**Selecting one of the crystals that contain gallium by its effective hole mass**

The aim is to find, among 13 crystals that contain gallium, one with an effective hole mass of 0.146 mₑ ± 0.010 mₑ. Candidates are calculated one by one with PBE+D3(BJ) in SIESTA. The table below lists the minimum direct gap of each candidate from earlier calculations.

```
candidate    structure  minimum direct gap (eV)
Ga2SeS             R3m                     1.09
GaAlN2             R3m                     2.72
GaInSe2         P6_3mc                     0.44
GaIn3Se4          P3m1                     0.36
Ga4Te2SeS         P3m1                     0.40
Ga3In3Se4S2         Cm                     0.60
Al2Ga2SbAs3         Cm                     0.76
Al2Ga2As3P          Cm                     1.10
GaN           wurtzite                     1.83
GaAlP2             R3m                     1.91
Ga3InSe4          P3m1                     0.48
Al2Ga2InSb5       Imm2                     0.36
GaInSeS            R3m                     0.59
```

Earlier results for crystals that contain gallium show that those with a larger minimum direct gap mostly have a larger effective hole mass. This guides the choice.

The search begins with GaIn3Se4. The calculated effective hole mass is 0.124 mₑ.

Too low. Next is Ga3InSe4, whose minimum direct gap is larger at 0.48 eV. The result is 0.148 mₑ.

This crystal matches the target. No further candidates are needed.